## Matching a target maximum zone-centre phonon frequency without LO shift among crystals that contain lutetium

This search uses MACE-MPA-0 in MACE to calculate the maximum zone-centre phonon frequency without LO shift of 11 crystals that contain lutetium, one at a time, until one comes to 751.5 cm⁻¹ within 20.0 cm⁻¹.

The table below shows each candidate's volume per atom, as found in earlier calculations.

| candidate | structure | volume per atom (Å³) |
|---|---|---|
| Lu3GaO6 | Cm | 13.6 |
| LuYCu6 | R-3m | 17.0 |
| LuNbO4 | P2_1 | 12.0 |
| Lu2Al3N5 | Immm | 10.5 |
| Lu2BiP | R-3m | 24.9 |
| LuScO3 | P3m1 | 12.0 |
| LuCuO2 | R-3m | 14.7 |
| Lu2YAlO6 | R32 | 13.6 |
| LuPdGe | P6_3mc | 19.2 |
| LuAl2BO6 | R32 | 9.5 |
| LuSc2N3 | Immm | 12.2 |

For crystals that contain lutetium, earlier data suggest the volume per atom and the maximum zone-centre phonon frequency without LO shift mostly move in opposite directions: a larger volume per atom usually means a lower maximum zone-centre phonon frequency without LO shift. This steers the search. For the first candidate, LuSc2N3, the calculated maximum zone-centre phonon frequency without LO shift is 551.9 cm⁻¹. Too low, so the next pick has a smaller volume per atom. That is LuAl2BO6, at 9.5 Å³, and it comes out at 886.8 cm⁻¹. A linear estimate from the last two results points to a volume per atom of about 10.6 Å³. The closest remaining candidate is Lu2Al3N5 (10.5 Å³), which gives 750.6 cm⁻¹. This crystal meets the target, so the search is done.